The aim is to find the pressure at which CaZr2PbO6 (Amm2) has an effective hole mass of 0.59 mₑ, to within 0.01 mₑ. I use PBEsol in VASP. I can run calculations only at the following settings: 0, 4, 8 and 16 GPa.

Run one, at 0 GPa: 0.69 mₑ. My first run used the setting at one end of the range, and its result came out too high. That leaves only settings on one side, so I ran 8 GPa next, which gives 0.53 mₑ. A linear estimate from the two latest runs gives about 5.0 GPa. The closest setting I can use is 4 GPa. It gives 0.59 mₑ. This meets the target within the tolerance, which ends the search after three runs.